This search covers 11 indium-doped crystals that contain oxygen. It looks for a change in volume per atom of 2.42 %, within 0.10 %. Each run is a PBE calculation in VASP 6.6.1 for a single candidate.

Earlier calculations give the distance to the site's neighbours for every candidate. The table lists them.

```
candidate	crystal structure	defect	mean distance to neighbours (Å)
Zn5CdO6	Pmm2	In-doped, cell of 24 atoms	2.1161
Cd2SnO4	Imma	In-doped, cell of 28 atoms	2.1665
HfNbSi2O8	I-4m2	In-doped, cell of 36 atoms	1.9645
ZrHfGe2O8	I-4	In-doped, cell of 24 atoms	2.0556
SiGeSn2O8	Pmmm	In-doped, cell of 48 atoms	2.1370
HfSiO4	F-43m	In-doped, cell of 24 atoms	2.0137
Mg2SnO4	Imma	In-doped, cell of 28 atoms	2.1796
MgZn2O3	Cm	In-doped, cell of 36 atoms	2.1170
CaPtB2O6	R-3	In-doped, cell of 40 atoms	2.1732
ZrHfSi2O8	I-4m2	In-doped, cell of 48 atoms	1.9910
WMoPb2O8	I-4	In-doped, cell of 24 atoms	2.6290
```

Earlier results for indium-doped crystals that contain oxygen show a trend. Those with a larger distance to the site's neighbours mostly have a smaller change in volume per atom. This guides the choice of candidates.

1. The search starts with In-doped CaPtB2O6. The calculated change in volume per atom is 1.68 %.
2. The last result is too low. A crystal with a smaller distance to the site's neighbours is next. This is In-doped MgZn2O3, with a distance to the site's neighbours of 2.1170 Å. It gives 2.44 %.

The condition is fulfilled by this crystal. No further candidates are examined.